Lattice parameter a of TaSiSnC (Pmm2) as a function of pressure

The aim is to find the pressure at which TaSiSnC (Pmm2) has a lattice parameter a of 2.954 Å within 0.003 Å, using PBE calculations in Quantum ESPRESSO. Runs are available only at 0, 2.5, 5, 7.5 and 10 GPa.

The first run, at 0 GPa, gives 2.988 Å. The last result is too high. Given that pressure usually shortens the lattice parameters, the search continues with 5 GPa. The result there is 2.954 Å. This meets the target of 2.954 Å within the allowed deviation. No further runs are needed.